# Finding the biaxial strain in the (001) plane that gives ZnNiCu2 (P4/mmm) a chosen volume per atom

For ZnNiCu2 (P4/mmm), we look for the biaxial strain in the (001) plane that gives a volume per atom of 11.27 Å³ (within 0.02 Å³). Calculations with PBEsol in VASP will tell us. Keep in mind that we cannot pick any setting we like. Runs exist for -1.6, -0.8, 0, +0.8 and +1.6 % and nothing else.

Run one, at 0 %, gives 11.43 Å³. We are too high at the moment. Recall that stretching a crystal usually gives it more volume. This points us to −0.8 %, which gives 11.36 Å³. A linear estimate gives about −1.83 %. We pick −1.6 %, the closest available setting. The run gives 11.27 Å³. The result lies within the tolerance. The search is over after three runs.